Selecting from films that contain oxygen by minimum direct gap

Which of 10 films that contain oxygen reaches a minimum direct gap of 3.373 eV, within 0.100 eV? Each candidate is calculated in turn with PBEsol in the unnamed code. For each candidate the mean nearest-neighbour distance is known from earlier calculations and appears in the following table.

```
candidate              crystal structure                   film  mean nearest-neighbour distance (Å)
CuPbAsO4(010)                        P-1                 11.4 Å                                 1.81
Zn2GaNO2(100)                     Cmc2_1                  4.8 Å                                 1.90
ScIn2Cu3O6(010)                     C2/m                  4.9 Å                                 1.87
SrYCoO4(100)                        I4mm                  3.7 Å                                 2.00
YPO4(110)                       I4_1/amd                 12.2 Å                                 1.67
MgCdO2(10-10)                       R-3m                  5.4 Å                                 1.99
Sc2TiSiO7(010)                        Cm                  4.3 Å                                 1.77
SrNiO3(10-10)                     P6_3mc                 18.5 Å                                 2.00
Rb3Sr3C3S2O7F3(11-20)                  –  8 Å, S at the surface                                 1.87
HfTiO4(100)                         C2/m                 12.1 Å                                 1.89
```

The choice is guided by earlier results for films that contain oxygen, in which the minimum direct gap is mostly smaller where the mean nearest-neighbour distance is larger.

The first candidate is SrNiO3(10-10), with a minimum direct gap of 1.315 eV. Since the result is too low, Rb3Sr3C3S2O7F3(11-20) is taken next, with its smaller mean nearest-neighbour distance of 1.87 Å. It gives 3.173 eV. The result is too low, which points to a smaller mean nearest-neighbour distance. The next candidate is therefore CuPbAsO4(010), with a mean nearest-neighbour distance of 1.81 Å, and it gives 2.033 eV. Against expectation from the mean nearest-neighbour distance, the result for CuPbAsO4(010) lies further from the target. Further candidates follow. Since the result is too low, YPO4(110) is taken next, with its smaller mean nearest-neighbour distance of 1.67 Å. It gives 4.938 eV. A straight line through the two latest results suggests a mean nearest-neighbour distance near 1.75 Å. The remaining crystal closest to it is Sc2TiSiO7(010) (1.77 Å), with a result of 3.317 eV. This crystal matches the target, and the search ends here.